For ZrTiSi4 (C2/m), the biaxial strain in the (100) plane is varied until the volume per atom comes to 15.319 Å³ within 0.030 Å³. Method: PET-MAD-S 1.6, program: UPET. No settings other than -1.6, -0.8, 0, +0.8 and +1.6 % can be run.

At 0 %, 15.486 Å³ is obtained. Because stretching a crystal usually gives it more volume, and the value obtained so far is too high, the search was moved to -0.8 %. This run gave 15.329 Å³. This is within the tolerance, and the search ends.